The question was at which biaxial strain in the (001) plane the mean nearest-neighbour distance of SiGe (Pmna) reached 2.357 Å, within 0.001 Å. We answered it with r2SCAN calculations in GPAW. Runs were possible only at -3, -2, -1 and 0 %.

First we tried -1 %. That gave 2.376 Å. So far the result was too high. It is known that stretching a crystal usually moves its atoms apart. That pointed to -2 % as the next setting. The run gave 2.366 Å.

Fitting a straight line to the last two points gave about -2.9 %. At -3 %, the nearest available setting, the value was 2.357 Å. The result was close enough to the target of 2.357 Å. The search ended after three runs.